A target maximum zone-centre phonon frequency without LO shift among crystals that contain germanium

The search covers 11 crystals that contain germanium. Target: a maximum zone-centre phonon frequency without LO shift of 201.0 cm⁻¹, within 30.0 cm⁻¹. Each candidate is calculated in turn, with PET-MAD-S 1.6 in UPET. Known values of the mean nearest-neighbour distance, from earlier calculations, are as follows:

```
candidate	structure	mean nearest-neighbour distance (Å)
Li2AuGe	F-43m	2.6739
CsGeI2F	P4/mmm	2.8607
Si4Ge2SnC3	R3m	2.0189
Ge2SnTe2Se	P3m1	2.8291
Hf3Ge3N8	Imm2	1.9587
Si5Ge7	Pm	2.3908
Ge3SeS2	I4/mmm	2.6985
MgGeSn2N4	I-4	1.9950
Sc2AgGeN4	P-6m2	2.0351
ReGe2	I4/mmm	2.6824
W3Si4Ge2	C2/m	2.5940
```

Among crystals that contain germanium, a larger mean nearest-neighbour distance mostly goes with a lower maximum zone-centre phonon frequency without LO shift. Earlier results show this. The choice of candidate follows it.

1. The search starts with MgGeSn2N4. The result is 682.3 cm⁻¹.
2. The result exceeds the target. So the search moves to a larger mean nearest-neighbour distance, picking Li2AuGe (2.6739 Å). The result is 379.6 cm⁻¹.
3. Too high. CsGeI2F, with a larger mean nearest-neighbour distance of 2.8607 Å, comes next. It yields 141.4 cm⁻¹.
4. Fitting a straight line to the last two points gives a mean nearest-neighbour distance of about 2.8140 Å. Ge2SnTe2Se, at 2.8291 Å, is the nearest match left. It yields 184.5 cm⁻¹.

This is the crystal that was looked for. The search took four runs.